Let me now determine at which biaxial strain in the (110) plane the volume per atom of Na2Ti2Sb2O (I4/mmm) equals 21.3 Å³ to within 0.1 Å³. I calculate it with MACE-MPA-0, running MACE. Runs are possible at 0, +1.2, +2.4 and +3.6 %, and at no other settings.

I begin at 0 %, which gives 20.5 Å³. I have a value that is too low. Because stretching a crystal usually gives it more volume, the next setting to try is +1.2 %, and it yields 20.8 Å³. A linear estimate based on the last two runs points to about +3.2 %. At +3.6 %, the nearest available setting, the result is 21.6 Å³. If the value changed linearly, the target would be reached at about +2.7 %. The closest available setting is +2.4 %. It gives 21.2 Å³. That is within the tolerance, so I stop here.